Among 9 crystals that contain antimony, we look for a density of states near the Fermi level of 0.311 states/eV per atom, within 0.008 states/eV per atom. Calculations with PBE+D3 in VASP 6.6.1 handle one candidate at a time.

The volume per atom of every candidate is known from previous calculations. Here they are.

<table>
<tr><th>candidate</th><th>structure</th><th>volume per atom (Å³)</th></tr>
<tr><td>AlIn2SbN2</td><td>Imm2</td><td>19.14</td></tr>
<tr><td>SbO2</td><td>I4_1/amd</td><td>15.66</td></tr>
<tr><td>NaSb</td><td>P4/mmm</td><td>25.14</td></tr>
<tr><td>Cu6SnSb</td><td>Pmm2</td><td>14.04</td></tr>
<tr><td>LaSb</td><td>rock salt</td><td>34.28</td></tr>
<tr><td>Ga2SbN</td><td>P3m1</td><td>19.30</td></tr>
<tr><td>Ga3SbAsP</td><td>P3m1</td><td>24.27</td></tr>
<tr><td>SbO2</td><td>rutile</td><td>13.78</td></tr>
<tr><td>SbO2</td><td>fluorite</td><td>12.24</td></tr>
</table>

Among crystals that contain antimony, a larger volume per atom usually goes with a lower density of states near the Fermi level. The search uses this as a guide.

The first candidate is SbO2 (I4_1/amd). Its density of states near the Fermi level comes out at 0.231 states/eV per atom. The result is too low. The next pick is SbO2 (fluorite), with a smaller volume per atom of 12.24 Å³. It returns 0.507 states/eV per atom. The last two results define a straight line. It reaches the target at a volume per atom of roughly 14.67 Å³. Cu6SnSb, at 14.04 Å³, is the nearest candidate left, and it gives 0.211 states/eV per atom. A linear estimate from the last two results points to a volume per atom near 13.43 Å³. The closest remaining candidate is SbO2 (rutile), with 13.78 Å³. Its result is 0.318 states/eV per atom. With 0.318 states/eV per atom, SbO2 (rutile) is the crystal we were looking for. It took four runs to find it.